Calculations at the r2SCAN level with VASP were used to find the strain along [100] under uniaxial stress for which the minimum direct gap of BaTiO3 (P4mm) equals 2.613 eV to within 0.005 eV. Only the settings -1, -0.5, 0, +0.5 and +1 % could be sampled in the calculations.

A value of 2.645 eV resulted from the initial run at 0 %.

A second run at -1 % was made to determine the direction, since the first value was too high. It yielded 2.686 eV.

A linear estimate based on the last two results places the target near +0.78 %. The closest available setting is +1 %, at which 2.599 eV was obtained.

From a straight line through the two most recent points, the target is expected at about +0.68 %. The run at +0.5 %, the nearest available setting, yielded 2.622 eV.

Although the target of 2.613 eV is bracketed by the results for the neighbouring settings +0.5 % and +1 %, both deviate from it by more than the tolerance. The best agreement is found for +0.5 %, with 2.622 eV. By linear interpolation, the target would be reached at roughly +0.70 %.